The search covers 17 crystals of two elements, with the goal of a Young's modulus of 217.7 GPa to within 10.0 GPa. Candidates are calculated one by one with r2SCAN as implemented in the unnamed code. The following table summarizes the mean nearest-neighbour distance of the candidates, as obtained in earlier calculations.

<table>
<tr><th>candidate</th><th>mean nearest-neighbour distance (Å)</th></tr>
<tr><td>Si3Ge (P-4m2)</td><td>2.3711</td></tr>
<tr><td>Al3Ag (P4/mmm)</td><td>2.8359</td></tr>
<tr><td>NiSi2 (fluorite)</td><td>2.3312</td></tr>
<tr><td>Si5Ge (C2/m)</td><td>2.3643</td></tr>
<tr><td>WN (WC type)</td><td>2.1909</td></tr>
<tr><td>TaC (rock salt)</td><td>2.2310</td></tr>
<tr><td>CrPd4 (I4/m)</td><td>2.7409</td></tr>
<tr><td>AuPd (CsCl type)</td><td>2.7656</td></tr>
<tr><td>SiGe5 (P-3m1)</td><td>2.4258</td></tr>
<tr><td>GaCo (CsCl type)</td><td>2.4631</td></tr>
<tr><td>Y2O3 (P-4m2)</td><td>2.2646</td></tr>
<tr><td>NbMo2 (I4/mmm)</td><td>2.7478</td></tr>
<tr><td>Nb2C (CdI2 type)</td><td>2.1974</td></tr>
<tr><td>Nb2Si (CdI2 type)</td><td>2.5321</td></tr>
<tr><td>ZrN (NiAs type)</td><td>2.2944</td></tr>
<tr><td>CoGe2 (I4/mmm)</td><td>2.5078</td></tr>
<tr><td>Al3Cu (C2/m)</td><td>2.6605</td></tr>
</table>

The choice is guided by earlier results for crystals of two elements, in which a larger mean nearest-neighbour distance was mostly accompanied by a lower Young's modulus.

Starting with TaC, the search obtains a Young's modulus of 564.9 GPa. The value exceeds the target. The next choice is AuPd, which has a larger mean nearest-neighbour distance of 2.7656 Å, and the calculation gives 92.5 GPa. A linear estimate from the last two results suggests a mean nearest-neighbour distance of roughly 2.6239 Å. The closest remaining candidate is Al3Cu (2.6605 Å), which yields 119.7 GPa. From the last two results, a linear estimate puts the target at a mean nearest-neighbour distance of about 2.2818 Å. The best match among the remaining candidates is ZrN, with 2.2944 Å. It gives 383.3 GPa. A straight line through the last two results places the target at a mean nearest-neighbour distance of about 2.5244 Å. Of the remaining candidates, Nb2Si comes nearest, with 2.5321 Å, and it gives 124.4 GPa. The last two results, joined by a straight line, indicate a mean nearest-neighbour distance of about 2.4464 Å. The next candidate is therefore GaCo, whose mean nearest-neighbour distance of 2.4631 Å is closest, and the calculation gives 219.8 GPa. Since this result is within the tolerance of the target value, the search among the candidates is complete.